The goal is the share of Li replaced by Au at which CsLi3S2 (P-3m1) has a mean nearest-neighbour distance of 2.585 Å, to within 0.010 Å. Runs use PBE in VASP. Settings available for runs: 0, 33.3, 66.7 and 100 %. Intermediate values are not covered.

We start at 0 % and obtain 2.510 Å. 66.7 % is tried next and gives 2.551 Å. It was the only direction left, because the first run used an extreme setting and its value was too low. The last step went the right way but not far enough, so the next run is at 100 %. It gives 2.604 Å. The closest result is 2.604 Å for 100 %, which is still outside the tolerance. Its neighbour setting gives a result on the other side of 2.585 Å, so the target lies between 66.7 % and 100 %. A straight line through both results crosses the target at about 88 %.